Among 9 films with (11-20) faces, the one with an electron affinity of 3.522 eV is to be found, to within 0.060 eV. The candidates are calculated one at a time in VASP 6.6.1 with HSE06. The crystal structures used here had been relaxed beforehand with a different method, r2SCAN.

From earlier calculations, the band gap is already available for every candidate. These values are shown below.

| candidate | crystal structure | film | band gap (eV) |
|---|---|---|---|
| ZnCd4Te4Se(11-20) | R3m | 6.7 Å | 2.28 |
| SiSn(11-20) | wurtzite | 4.2 Å, H-capped | 3.40 |
| B5Sb2AsP2(11-20) | R3m | 3.4 Å | 2.02 |
| GaIn2Sb2As(11-20) | P3m1 | 6.6 Å | 0.81 |
| SrBi2O6(11-20) | P-31m | 11.1 Å | 2.39 |
| Cd2HgTe2Se(11-20) | P3m1 | 4.5 Å | 2.36 |
| Al2PN(11-20) | P3m1 | 7.0 Å | 2.41 |
| In4CdP4Se(11-20) | R3m | 6.3 Å | 1.38 |
| ZnSiO3(11-20) | R3m | 6.3 Å | 4.56 |

For films with (11-20) faces, the band gap and the electron affinity have mostly moved in opposite directions in earlier results: a larger band gap went with a smaller electron affinity. The next candidate is chosen on this basis.

First, B5Sb2AsP2(11-20) is calculated, and a value of 3.861 eV is found.

The result lies above the target. For this reason Al2PN(11-20) is taken next, as its band gap is larger (2.41 eV). A value of 3.350 eV is obtained.

A straight line through the last two results puts the target at a band gap of about 2.28 eV. Of the remaining candidates, ZnCd4Te4Se(11-20) comes nearest, with 2.28 eV, and gives 3.551 eV.

Since the result is close enough to the target, 3.522 eV, this crystal is taken as the answer.